### Finding the pressure that gives ZnSnO2 (P4mm) its wanted lattice parameter c

This search asks at which pressure ZnSnO2 (P4mm) reaches a lattice parameter c of 4.1292 Å, within 0.0300 Å. The unnamed code with rVV10 supplies the values. Only the settings 0, 1.5, 3, 4.5 and 6 GPa are available for a run, and the search stays within them.

A first run at 0 GPa returns 4.5267 Å. At this point the value is too high. The next run uses 3 GPa, because pressure usually shortens the lattice parameters, and it gives 4.1478 Å. The result falls within the tolerance, which completes the search.